To find a crystal with a density of 5.4 g/cm³, within 0.2 g/cm³, among 14 crystals that contain magnesium, the candidates are calculated successively with LDA in SIESTA.

The mean atomic mass of each candidate, already known, is listed in the following table.

```
candidate             mean atomic mass (u)
MgSiP2 (I-42d)                        28.6
MgCdWMoO8 (P2)                        45.4
Mg5Te3Se2 (I-4m2)                     66.2
MgS (Cmcm)                            28.2
MgZnS2 (R-3m)                         38.5
MgHgS2 (R3m)                          72.3
MgIn2Se4 (spinel)                     81.4
MgCuPCl (R3m)                         38.6
MgZnCdTeSe2 (Cmc2_1)                  81.3
Mg2SbBr (R3m)                         62.6
MgCoNi2C (P4/mmm)                     42.5
LiMgAuSn (F-43m)                      86.7
Mg2GaAgSe4 (Pmn2_1)                   67.8
Mg3In (Cu3Au type)                    46.9
```

The choice is guided by a trend in earlier results for crystals that contain magnesium: those with a higher mean atomic mass mostly show a higher density.

The first candidate is MgSiP2, for which the density comes out as 2.3 g/cm³. Since the value falls short of the target, the next candidate should have a higher mean atomic mass. The choice falls on Mg2SbBr (62.6 u), which gives 3.3 g/cm³. The result lies below the target. A candidate with a higher mean atomic mass is therefore selected, namely LiMgAuSn, at 86.7 u, and its calculation yields 8.3 g/cm³. The last two results, joined by a straight line, point to a mean atomic mass of about 72.7 u. This is best matched among the remaining candidates by MgHgS2 (72.3 u), for which the value is 5.1 g/cm³. This result is too low, so a crystal with a higher mean atomic mass is taken next: MgZnCdTeSe2, with a mean atomic mass of 81.3 u. It gives 5.1 g/cm³. To raise the result, the search moves to a higher mean atomic mass, selecting MgIn2Se4 (81.4 u). The value obtained is 5.3 g/cm³. This identifies the crystal sought, and the search concludes after six runs.